HfC (rock salt): search over strain along [001] under uniaxial stress for a target phonon-limited resistivity at 300 K

Goal: a phonon-limited resistivity at 300 K of 12.9 μΩ cm (within 0.1 μΩ cm) for HfC (rock salt), to be reached by adjusting the strain along [001] under uniaxial stress. All runs used PBEsol in the unnamed plane-wave code. Only the settings -3, -1.5, 0, +1.5 and +3 % were available for runs.

Run 1 was made at +3 % and gave 15.0 μΩ cm. The first run had used a setting at one end of the range, and its result was too high. Only settings on one side were left, so 0 % came next. It gave 13.4 μΩ cm. A linear estimate placed the target at about −0.9 %. The run was made at −1.5 % instead, as the nearest possible setting, and gave 12.9 μΩ cm. That met the target within the tolerance. The search was closed after three runs.